This section describes how I searched 13 crystals of space group Immm for a formation energy of -1.5330 eV/atom (within 0.0800 eV/atom), computing the formation energy for each candidate in turn with PBE in GPAW.

Earlier calculations provide the volume per atom for each candidate, as listed in the following table.

```
candidate  volume per atom (Å³)
TiTa2C3                   10.91
HfSi2SnO8                 10.37
Na4AgCl5                  22.72
ZrHf4N5                   11.82
SiSn3S8                   22.84
HfTa4C5                   11.46
VNi2                      11.48
Pb5Se4S                   29.32
Ba3SrSb2                  42.91
Mg2CuO3                    9.68
ZrSi2SnO8                 10.39
TiSi2SnO8                  9.82
Ta2MoSi6                  14.42
```

For crystals of space group Immm, earlier calculations show that the formation energy mostly rises with the volume per atom: a larger volume per atom usually comes with a higher formation energy. This guided my choice.

The first candidate is HfSi2SnO8, whose formation energy comes out as -2.3821 eV/atom. Since the result falls short of the target, the next candidate has a larger volume per atom. I took Na4AgCl5 (22.72 Å³) and obtained -1.5714 eV/atom. With this result, the crystal meets the target value -1.5330 eV/atom, and no further candidates were needed.